Question: which of 9 crystals that contain aluminium has a minimum direct gap of 0.92 eV, within 0.10 eV? The minimum direct gap is calculated for one candidate at a time, with LDA in FLEUR MaX-R8.1. The crystal structures were relaxed beforehand with PBEsol. Known mean atomic masses of the candidates:

```
candidate	mean atomic mass (u)
AlInAsP (Pmm2)	61.9
Al2SbP (P3m1)	51.7
AlGa2As3 (Imm2)	65.2
LuAlO3 (P3m1)	50.0
AlGaCu2O4 (P-3m1)	36.0
Al5InSb6 (P3m1)	81.7
YAlO3 (P3m1)	32.8
AlGa7P8 (P3m1)	47.7
Al6TeO12 (R-3)	25.3
```

For crystals that contain aluminium, earlier results link a higher mean atomic mass with a smaller minimum direct gap in most cases. Candidates are picked with this in mind. For LuAlO3, taken first, the minimum direct gap is 2.72 eV. The result is above target. Next comes Al5InSb6, whose mean atomic mass is higher at 81.7 u, and it gives 0.74 eV. To bring the value up, AlGa2As3 is chosen (mean atomic mass 65.2 u, lower). Result: 0.66 eV. AlGa2As3 does not fit the trend and moves the value away from the target. The mean atomic mass cannot be the whole story. To bring the value up, AlInAsP is chosen (mean atomic mass 61.9 u, lower). Result: 0.91 eV. Close enough to 0.92 eV, so this crystal is the answer. Stopped after four runs.